**Tuning the formation energy of YNb6Sn6 (P6/mmm) through the share of Nb replaced by V**

At what share of Nb replaced by V does the formation energy of YNb6Sn6 (P6/mmm) reach -0.2715 eV/atom, within 0.0020 eV/atom? Calculations with PBEsol in SIESTA answer the question. Runs were possible at a fixed set of values, namely 0, 16.7, 66.7, 83.3 and 100 %.

The search begins at 66.7 %, which gives -0.2814 eV/atom. Too low, then. One point alone does not reveal the direction, so the next run is at 16.7 %. It returns -0.3287 eV/atom. Drawing a straight line through the last two results points to about 77 %. The closest setting we can use is 83.3 %. It gives -0.2725 eV/atom. This result is close enough to the target of -0.2715 eV/atom. The search is over after three runs.